Question: at which biaxial strain in the (0001) plane does the mean nearest-neighbour distance of Si2Ge (P-3m1) reach 2.3538 Å, within 0.0020 Å? Calculations with PET-MAD-S 1.6 in UPET are used to find out. Calculations are limited to -3.6, -2.4, -1.2 and 0 %.

First run at 0 %: 2.3788 Å. So far the value is too high. Known from physics: stretching a crystal usually moves its atoms apart. Next run uses -1.2 % and gives 2.3690 Å. Drawing a straight line through the two latest results points to roughly -3.1 %. At -3.6 %, the nearest setting, the value is 2.3357 Å. On a linear estimate the target lies at about -2.3 %. The closest setting that can be run is -2.4 %: 2.3529 Å. This meets the target of 2.3538 Å. Search ends.